The question is at which pressure the lattice parameter a of Y2SeO2 (I4/mmm) reaches 3.82 Å, within 0.01 Å. I answered it with PET-OMat-S calculations in UPET 0.3.1. The settings available to me are 0, 1.5, 3 and 6 GPa, and nothing in between.

Starting at 0 GPa, I got 3.84 Å. Right now the value is too high. Since pressure usually shortens the lattice parameters, I moved to 1.5 GPa. The value there is 3.82 Å. This is close enough to 3.82 Å. The search ends after two runs.